# Finding the biaxial strain in the (111) plane that gives CdO (rock salt) a target in-plane stress

Goal: an in-plane stress of -1.56 GPa (tolerance 0.30 GPa) for CdO (rock salt), by adjusting the biaxial strain in the (111) plane. Method: PBEsol in the unnamed plane-wave code. Only the settings -1.5, -0.75, +0.75 and +1.5 % are open to me for calculations.

Starting point: -1.5 %, result -3.07 GPa. The value so far is too low. Since more stretching needs more tensile stress, I moved to -0.75 %, which gave -1.51 GPa. The result lies within the tolerance of the target, so no further runs are needed. By interpolation between the runs, the value would equal -1.56 GPa at about -0.774 %.